This entry tracks a search over biaxial strain in the (001) plane for Zn2SeS (P-4m2). The target is a volume per atom of 22.20 Å³ within 0.02 Å³, and each run uses rVV10 in VASP 6.6.1. We can run at 0, +0.75, +1.5 and +2.25 %, with nothing in between.

At 0 %, the first calculation returns 22.07 Å³. Current result is too low, and stretching a crystal usually gives it more volume. That points to +0.75 %, which comes out at 22.20 Å³. Close enough to 22.20 Å³. Done after two runs.